# A search over the strain along [001] under uniaxial stress for a target uniaxial stress in CoNiSi4 (P4/mmm)

Here I looked for the strain along [001] under uniaxial stress that gives CoNiSi4 (P4/mmm) a uniaxial stress of -1.975 GPa, allowing a deviation of 0.200 GPa. All runs used PBE in VASP 6.6.1. Keep in mind that we can only run the calculations at -1.5, -0.75, +0.75 and +1.5 %, so the answer has to be one of those settings.

A first run at -0.75 % gives -0.964 GPa. The current result is too high, and more stretching needs more tensile stress. Putting those two together, the next setting to try was -1.5 %. It gave -2.037 GPa. This result is within the tolerance, which ends the search. Exactly -1.975 GPa would lie at about -1.457 %, judging by interpolation between the runs.